We determine the biaxial strain in the (010) plane at which the band gap of MgWO4 (P2/c) reaches 4.142 eV to within 0.005 eV, using mBJ calculations performed with VASP. All calculations were performed on structures previously relaxed at the r2SCAN level. Runs could be performed exclusively at -3, -2, -1 and 0 %, and no intermediate settings were considered.

An initial calculation at 0 % yields 4.238 eV. A result that is too high at the outermost setting leaves only one direction open. The subsequent run therefore used −2 %, for which the value was 4.190 eV. The result approached the target without attaining it, and the next setting, −3 %, lies further on. It returns 4.143 eV. With this result inside the tolerance, the search is complete after three runs in total.